Which of 14 crystals that contain silver has a volume per atom of 42.3 Å³, within 1.0 Å³? The volume per atom is calculated for one candidate at a time with PBE+D3(BJ) in SIESTA 5.4.2. For each candidate the mean atomic mass is known beforehand:

| candidate | structure | mean atomic mass (u) |
|---|---|---|
| CsAgO | I4/mmm | 85.59 |
| AgI | rock salt | 117.39 |
| KAgO | I4/mmm | 54.32 |
| AlAgS2 | R3m | 49.74 |
| Cs4Ag3AuO4 | Fmm2 | 93.02 |
| Cs2AgBiI6 | Fm-3m | 134.41 |
| AgCl | rock salt | 71.66 |
| LaAgF4 | P-6m2 | 53.80 |
| Ag2O | Pn-3m | 77.25 |
| Mg3Ag2Te4 | P-43m | 88.78 |
| Cs2AgBiI4Br2 | I4/mmm | 125.01 |
| RbAgO | I4/mmm | 69.78 |
| NaAgO | I4/mmm | 48.95 |
| In2AgAuI2N2 | C2 | 102.04 |

Candidates are selected according to a trend among crystals that contain silver: earlier results show that a higher mean atomic mass mostly goes with a larger volume per atom. The first candidate, KAgO, gives a volume per atom of 22.0 Å³. Since the value is too low, Cs2AgBiI4Br2 follows, with its higher mean atomic mass of 125.01 u. The result is 41.8 Å³. This crystal is therefore the one sought, and the search ends.